## Pressure required for a chosen volume per atom in Hf3TiS8 (I-42m)

The aim is to find the pressure at which Hf3TiS8 (I-42m) has a volume per atom of 18.16 Å³ to within 0.07 Å³, using PBEsol in GPAW. The settings open to us are limited to 0, 3, 6 and 9 GPa.

We started at 3 GPa, which gives 19.05 Å³. At this stage the value is too high. Given that pressure lowers the volume per atom, the next setting is 6 GPa, at 18.57 Å³. Linearly, the target should lie near 8.6 GPa. The closest setting available is 9 GPa, and it gives 18.13 Å³. That is within the tolerance of the target, so the search stops here.